To find where the maximum atomic spin moment of ZrFe6Ge6 (P6/mmm) comes to 1.599 μB, within 0.020 μB, we vary the share of Ge replaced by Si and calculate each setting with PBEsol in SIESTA. Only the settings 0, 16.7, 50, 83.3 and 100 % are available for calculation.

A first calculation at 100 % yields 1.271 μB. No setting lies past the first one, and that first run gives a value that is too low. The search therefore turns to the remaining side and tries 50 %, which produces 1.391 μB.

The direction is right, the distance not yet. At 16.7 %, the value is 1.461 μB. That step helped but fell short, and the next run goes further, to 0 %, yielding 1.594 μB. The value falls inside the tolerance around the target, which ends the search after four runs.